### TaC (rock salt): setting the volume per atom by changing the share of Ta replaced by Zr

This search looks for the share of Ta replaced by Zr at which the volume per atom of TaC (rock salt) comes to 12.0 Å³, within 0.1 Å³. Each run uses PBEsol in VASP 6.6.1. Only the values 0, 25, 50, 75 and 100 % can be sampled in the calculations.

A first run at 100 % yields 12.7 Å³. Run one used the outermost setting, and the value came out too high. The remaining settings are all on one side. The search moved to 50 %. This run gave 11.7 Å³.

A linear estimate from the last two runs puts the target near 65 %. The closest setting is 75 %. It gives 12.2 Å³. No setting meets the target. The settings 50 % and 75 % are neighbours, and the target of 12.0 Å³ lies between their results. Neither result is within the tolerance. The closest is 75 %, with 12.2 Å³. A straight line between the two results reaches the target at about 65 %.

The following table gives all runs above, in the sequence in which they were made.

| share replaced (%) | volume per atom (Å³) |
|---|---|
| 100 | 12.7 |
| 50 | 11.7 |
| 75 | 12.2 |